This record addresses the following question: at which pressure does the lattice parameter a of Nb (bcc) reach 3.284 Å, within 0.002 Å? The answer is determined by calculations with SevenNet-l3i5 in SevenNet 0.13.0. Results exist for the settings 0, 2, 4 and 6 GPa only. Intermediate settings were not computed.

The first run, at 0 GPa, gives 3.321 Å.

As pressure usually shortens the lattice parameters, and the value obtained so far was too high, the search continued with 4 GPa. The result was 3.297 Å.

From the last two points, a linear estimate puts the target at roughly 6.2 GPa. The nearest setting is 6 GPa, where the result is 3.285 Å.

This value lies within the tolerance of the target, and the search stops after three runs.